We ask at which biaxial strain in the (001) plane the volume per atom of MnFe4Co3 (Cmm2) reaches 11.787 Å³, within 0.020 Å³, and answer with MACE-MPA-0 calculations in MACE 0.3.16. Runs are available at -1.5, -0.75, 0, +0.75 and +1.5 % and at no other setting.

Our first run uses 0 % and returns 11.563 Å³. It is known that stretching a crystal usually gives it more volume. As the present result is too low, the search continues with +1.5 % and finds 11.788 Å³. The value is close enough to the target, so the search concludes after two runs. Exactly 11.787 Å³ would follow, by interpolation between the runs, at about +1.493 %.